# Adjustment of strain along [100] under uniaxial stress to reach a chosen density for ZrHfCo4Si4 (C2/m)

The question addressed here is at which strain along [100] under uniaxial stress the density of ZrHfCo4Si4 (C2/m) equals 7.899 g/cm³ to within 0.005 g/cm³. Calculations with PBEsol in GPAW are used to answer it. The available runs are restricted to the settings -3, -2, -1 and 0 %.

The search starts at 0 %, where the result is 7.806 g/cm³.

It is known that stretching a crystal usually lowers its density. With the present value too low, the appropriate next setting is -2 %, and it gives 7.870 g/cm³.

Drawing a straight line through the two most recent results gives about -2.9 % for the target. The run at -3 %, the nearest available setting, gives 7.897 g/cm³.

The value is within the tolerance of the target, so the search stops here, after three runs in total.